### Searching single layers that contain iodine for a chosen energy above the bulk

Our goal is an energy above the bulk of 0.236 J/m², within 0.008 J/m², among 12 single layers that contain iodine. We compute the energy above the bulk of one candidate after another with PBE+D3(BJ) in Quantum ESPRESSO.

Previous calculations supply the mean nearest-neighbour distance for all candidates, which the table shows.

| candidate | mean nearest-neighbour distance (Å) |
|---|---|
| CdI2 | 3.007 |
| MgIBr | 2.778 |
| BiSbS2I2 | 2.753 |
| Be2PI | 2.173 |
| HgI2 | 2.839 |
| SnPbI4 | 3.203 |
| LaCI | 2.360 |
| Zn2PI | 2.407 |
| Sr2CuI2O2 | 2.563 |
| BiSbI6 | 3.046 |
| MgI2 | 2.919 |
| Ag4I2BrCl | 2.746 |

Earlier results for single layers that contain iodine show that those with a larger mean nearest-neighbour distance mostly have a lower energy above the bulk. We use this to guide the choice. We start with CdI2, whose energy above the bulk comes out at 0.222 J/m². The value is too low. Next comes HgI2, whose mean nearest-neighbour distance of 2.839 Å is smaller, and it gives 0.236 J/m². This crystal meets the requirement, and we end the search.